Which strain along [001] under uniaxial stress brings the volume per atom of ZrHfTi2Si4 (Pm) to 16.200 Å³? We accept anything within 0.020 Å³. To find out, we run PBE in VASP. The catch is that runs exist for -1.5, 0, +1.5 and +3 % and for nothing in between.

First try: 0 %. That gives 16.266 Å³.

The value came out too high. What we know is that stretching a crystal usually gives it more volume. So -1.5 % is the sensible next step. It gives 16.161 Å³. We have bracketed 16.200 Å³ between -1.5 % and 0 %. There is no setting between these two. Neither result is close enough. The best we have is -1.5 %, at 16.161 Å³. Interpolating linearly, the target would sit at about -0.9 %.